## Screening crystals that contain cadmium for a given Debye temperature

This search runs through 15 crystals that contain cadmium one at a time, calculating the Debye temperature with PBE in the unnamed code, until one gives 186.61 K within 10.00 K.

Previous calculations provide the following mean nearest-neighbour distance for the candidates.

| candidate | mean nearest-neighbour distance (Å) |
|---|---|
| Cd3TeSeS (Cm) | 2.65 |
| CdSnP2 (I-42d) | 2.56 |
| Mg3CdO4 (P2/m) | 2.17 |
| ZnCdO2 (P-4m2) | 2.06 |
| Cd2TeSe (R3m) | 2.73 |
| CrAl3Cd2S8 (R-3m) | 2.45 |
| ZnCdSe2 (R3m) | 2.53 |
| ZnCd2HgSe4 (Cm) | 2.59 |
| CdTe (P3_221) | 2.89 |
| ZnCdP4 (F222) | 2.33 |
| Cd2GeSnO6 (R3) | 2.02 |
| ZnCdO2 (P4/mmm) | 2.29 |
| ZnCd3SeS3 (Amm2) | 2.48 |
| CdCo6Ge6 (P6/mmm) | 2.46 |
| Zn2Cd4TeS5 (P3m1) | 2.49 |

The search is guided by earlier results for crystals that contain cadmium, in which a larger mean nearest-neighbour distance mostly came with a lower Debye temperature.

For Cd2GeSnO6, the first candidate, the Debye temperature is 470.30 K. Above target, so the next candidate is CdSnP2, with a larger mean nearest-neighbour distance of 2.56 Å. It gives 278.88 K. Fitting a straight line to the last two points places the target near a mean nearest-neighbour distance of 2.82 Å. CdTe, with 2.89 Å, is nearest among those left and yields 165.34 K. A straight line through the two latest results gives a mean nearest-neighbour distance of about 2.83 Å. Cd2TeSe comes nearest with 2.73 Å, and its result is 167.23 K. Since the value is below the target, the search moves to a smaller mean nearest-neighbour distance. Cd3TeSeS, at 2.65 Å, yields 178.75 K. With this result inside the tolerance, the crystal is identified and the search is complete after five runs.